This memo describes a search for the share of Te replaced by S at which CdTe (zinc blende) has a Young's modulus of 44 GPa, within 1 GPa. Each run is a calculation with PBEsol in VASP 6.6.1. Calculations can be run only at the following settings: 0, 25, 50, 75 and 100 %.

At 50 %, the first calculation gives 41 GPa. That is below the target, but one point does not tell which way to go. A run at 0 % gives 37 GPa. Since the last step made things worse, the next run is at 75 %, on the opposite side. The result is 44 GPa. That result is close enough to 44 GPa, and the search stops.

The table below lists every run described above, in the order in which they were carried out.

| share replaced (%) | Young's modulus (GPa) |
|---|---|
| 50 | 41 |
| 0 | 37 |
| 75 | 44 |